The goal is a formation energy of -0.7299 eV/atom, within 0.1000 eV/atom, and the candidates are 12 crystals that contain tantalum. Calculations with PBEsol in the unnamed code are done for one candidate at a time.

From earlier calculations, the volume per atom is already known for each candidate. The values are as follows.

```
candidate,structure,volume per atom (Å³)
TiTaVAl5,P4/mmm,15.33
Ta2BP,R-3m,13.86
TaCu3SeS3,R3m,20.47
TaNbC2,R-3m,10.98
TaNi6Si4,P-6m2,11.66
LaTaO4,C2/c,13.53
Ta2CoRu,P4/mmm,14.73
LiTaO3,R-3c,10.60
Ta2Al5Rh,P4/mmm,15.49
TiTaAl5W,P4/mmm,15.63
Zr2TaSiC4,P3m1,14.04
YTa3O9,Pnma,11.53
```

Among crystals that contain tantalum, a larger volume per atom has mostly gone together with a higher formation energy in earlier results, and the search uses this to choose the next candidate.

We start with Ta2CoRu, which gives -0.1939 eV/atom.

The result is above the target. We therefore move to a crystal with a smaller volume per atom, namely LaTaO4 (13.53 Å³), which gives -3.2937 eV/atom.

A straight line through the last two results puts the target at a volume per atom of about 14.52 Å³. Of the candidates left, Zr2TaSiC4 comes nearest, at 14.04 Å³, and it gives -0.0308 eV/atom.

That is too high. A candidate with a smaller volume per atom is needed, so Ta2BP (13.86 Å³) comes next and gives -0.6894 eV/atom.

This crystal meets the requirement, and the search ends here.